The aim is a lattice parameter a of 3.930 Å for BaGeO3 (cubic perovskite), within 0.003 Å, and the pressure needed for it is determined by calculation (PBEsol, CP2K 2026.2). Calculations can be carried out only at the following settings: 0, 2, 4 and 8 GPa.

A first run was made at 8 GPa, giving 3.885 Å.

With the value so far being too low, the search is moved towards 2 GPa, because pressure usually shortens the lattice parameters. This run gives 3.929 Å. The tolerance is met, so the search is ended here.